Here I determine the thickness of a hydrogen-capped film with (110) faces at which Si (diamond) reaches an ionisation energy of 4.646 eV, within 0.009 eV, by calculation with PBE in ABINIT 10.8.3. The settings available to me are 5.8, 9.7, 13.6 and 17.4 Å, and nothing in between.

I start at 9.7 Å, which gives 4.726 eV. The value is above the target. To learn which direction lowers it, I run a second point at 13.6 Å and get 4.672 eV. Still not far enough. I move on to 17.4 Å and obtain 4.649 eV. With this I have met the target of 4.646 eV after three runs.